The task for SrCaCu2Sb2 (P-3m1) is to find the strain along [0001] under uniaxial stress that brings its density to 5.50 g/cm³, within 0.01 g/cm³, using PET-OMat-S calculations in UPET 0.3.1. Available settings for the runs: -2, -1, 0, +1 and +2 %, and no others.

The search starts at +2 %, which gives 5.46 g/cm³.

Current result is too low, and stretching a crystal usually lowers its density. That points to 0 %, which comes out at 5.54 g/cm³.

A straight line through the last two runs reaches the target near +1.0 %. The nearest available setting is +1 %, which gives 5.50 g/cm³.

This meets the tolerance. Search finished.

All runs described above are listed below in the order they were made.

| strain (%) | density (g/cm³) |
|---|---|
| 2 | 5.46 |
| 0 | 5.54 |
| 1 | 5.50 |